The search looks among 8 crystals of three elements for one with a band gap of 0.99 eV, within 0.20 eV. Each candidate is calculated in turn with HSE03 in VASP. All structures were first relaxed with PBEsol. The values were then calculated on these structures.

The table below gives the known mean atomic mass of every candidate.

| candidate | mean atomic mass (u) |
|---|---|
| BeAuSb (P6_3mc) | 109 |
| Hg4Se3S (P3m1) | 134 |
| InAuSb2 (P3m1) | 139 |
| CaMg3O4 (Pm-3m) | 22 |
| AlCuO2 (P6_3/mmc) | 31 |
| BaSnS3 (P6_3/mmc) | 70 |
| LiTaO3 (R-3c) | 47 |
| AlB2P3 (Imm2) | 24 |

Among crystals of three elements, a higher mean atomic mass mostly goes with a smaller band gap, according to earlier results. The search made use of this.

1. First, Hg4Se3S is tried. It gives a band gap of 0.00 eV.
2. The value is too low. The search moves to a lower mean atomic mass. BeAuSb, with 109 u, gives 0.00 eV.
3. This lies below the target. A lower mean atomic mass is needed. BaSnS3 has 70 u and gives 1.02 eV.

This crystal is the one sought. The search needed three runs in total.